Finding the pressure that gives HfNb3O8 (Immm) the wanted density

At which pressure does the density of HfNb3O8 (Immm) come to 6.804 g/cm³, within 0.020 g/cm³? Calculations with PBE in VASP answer this. Runs are possible at 0, 3, 6 and 12 GPa and at no other setting.

Starting at 3 GPa, the calculation gives 6.731 g/cm³. With the result too low, the choice of the next setting follows from the fact that pressure raises the density. Running 6 GPa gives 6.814 g/cm³. That result is close enough to 6.804 g/cm³, and the search stops. An interpolation between the runs gives about 5.64 GPa as the setting for exactly 6.804 g/cm³.